Using the unnamed code with PBEsol, I determine at which share of In replaced by Ga the volume per atom of AlInP2 (P3m1) is 20.305 Å³, to within 0.100 Å³. The protocol allows runs at 0, 33.3, 66.7 and 100 % and at no other settings.

My first calculation is at 33.3 %, with a result of 21.906 Å³. The value is above the target, and one run does not show the direction. A second run at 66.7 % gives 21.067 Å³.

I estimate the target at about 97 % with a straight line through the previous two runs. Running at 100 %, the nearest setting, I obtain 20.296 Å³. That meets the target of 20.305 Å³ within the tolerance, and the search ends after three runs.